The task is to find the strain along [111] under uniaxial stress at which the mean nearest-neighbour distance of CdS (zinc blende) reaches 2.5743 Å, within 0.0004 Å. Each run is a PET-OMat-S calculation in UPET 0.3.1. Runs are available only at the following settings: -0.75, 0, +0.75 and +1.5 %.

Starting at 0 %, the run returns 2.5704 Å.

+1.5 % is chosen next because the value is too low and stretching a crystal usually moves its atoms apart. The calculation returns 2.5741 Å.

The result matches the target 2.5743 Å within the tolerance, so no further runs are needed.